### Data for crystals that contain vanadium: locating a given density

The aim is to find which of 10 crystals that contain vanadium has a density of 7.9 g/cm³, to within 0.1 g/cm³. The density is calculated with PBE+D3(BJ) in VASP, one candidate at a time.

Known values of mean atomic mass for the candidates are as follows.

| candidate | mean atomic mass (u) |
|---|---|
| VW3Se4S4 (P-6m2) | 87.2 |
| VWMo2S8 (Pm) | 56.9 |
| NbVW2S8 (Pmm2) | 64.0 |
| VSbAs2Cl2 (P3m1) | 65.6 |
| NbV2ReS8 (P3m1) | 53.1 |
| TaVSe2S2 (P3m1) | 75.7 |
| VBi2SbI2 (P-6m2) | 140.7 |
| VReMo2S8 (Pmm2) | 57.1 |
| ZrVO4 (P-3m1) | 34.4 |
| TaVMo2O11 (R3m) | 40.0 |

In earlier results for crystals that contain vanadium, a higher density was mostly found where the mean atomic mass was higher. This relation, limited to crystals that contain vanadium, is used to select candidates.

First, TaVMo2O11 is calculated, giving a density of 4.5 g/cm³. Since the result falls short of the target, VBi2SbI2 is chosen next for its higher mean atomic mass of 140.7 u. Its value is 8.2 g/cm³. The value is too high. A crystal with a lower mean atomic mass is taken next, VW3Se4S4 (87.2 u), and gives 7.9 g/cm³. The search therefore ends here, after three runs, with this crystal as the answer.